To find out at which pressure the lattice parameter a of Si2GeCO8 (P3) equals 4.6906 Å within 0.0300 Å, a series of PET-OMAD-S runs was made in UPET. The available runs cover 0, 5, 10 and 15 GPa, and nothing in between or beyond.

At 0 GPa, the first result is 4.7547 Å.

So far the result is too high. We know that pressure usually shortens the lattice parameters, so the search moves to 10 GPa. That run gives 4.5217 Å.

Going by a straight line through the last two runs, the target should be at about 2.8 GPa. Running at the nearest setting, 5 GPa, gives 4.6132 Å.

Between the neighbouring settings 0 GPa and 5 GPa the result passes the target of 4.6906 Å, but both miss it by more than the tolerance. So no setting fits. The closest one is 0 GPa, with 4.7547 Å, and a straight line between the two results crosses the target at about 2.3 GPa.

The table below lists every run from the text above, from first to last.

| pressure (GPa) | a (Å) |
|---|---|
| 0 | 4.7547 |
| 10 | 4.5217 |
| 5 | 4.6132 |